The aim is to identify, among 13 crystals that contain aluminium, a crystal whose phonon-limited resistivity at 300 K is 18.43 μΩ cm to within 2.00 μΩ cm. Candidates are calculated one after another with r2SCAN using the unnamed plane-wave code. Earlier calculations give the following values of Drude plasma energy for the candidates.

```json
[
  {"candidate": "Al3NiRu2 (P-3m1)", "Drude plasma energy (eV)": 5.224},
  {"candidate": "AlAg (NiAs type)", "Drude plasma energy (eV)": 7.098},
  {"candidate": "Al2Ru (P4/mmm)", "Drude plasma energy (eV)": 6.533},
  {"candidate": "V2AlC (R-3m)", "Drude plasma energy (eV)": 3.947},
  {"candidate": "Zr3Al (Cu3Au type)", "Drude plasma energy (eV)": 3.752},
  {"candidate": "AlGa2AsN2 (P3m1)", "Drude plasma energy (eV)": 2.537},
  {"candidate": "AlCuRh (half-Heusler)", "Drude plasma energy (eV)": 5.510},
  {"candidate": "La2AlSi (Amm2)", "Drude plasma energy (eV)": 2.842},
  {"candidate": "TaAlCoPt (P4mm)", "Drude plasma energy (eV)": 4.591},
  {"candidate": "TiAl2Ag (P-6m2)", "Drude plasma energy (eV)": 3.846},
  {"candidate": "Lu2AlSi2 (Immm)", "Drude plasma energy (eV)": 4.535},
  {"candidate": "La3AlO (Pm-3m)", "Drude plasma energy (eV)": 3.857},
  {"candidate": "SrMg2AlIn (I4mm)", "Drude plasma energy (eV)": 4.847}
]
```

In earlier results for crystals that contain aluminium, the phonon-limited resistivity at 300 K was mostly lower when the Drude plasma energy was higher. This tendency is used to select among the candidates. The search starts with Lu2AlSi2, which gives 20.73 μΩ cm. As the result exceeds the target, the next candidate should have a higher Drude plasma energy. SrMg2AlIn, with 4.847 eV, yields 17.61 μΩ cm. With this result the target of 18.43 μΩ cm is met within the tolerance, and this crystal is therefore the answer.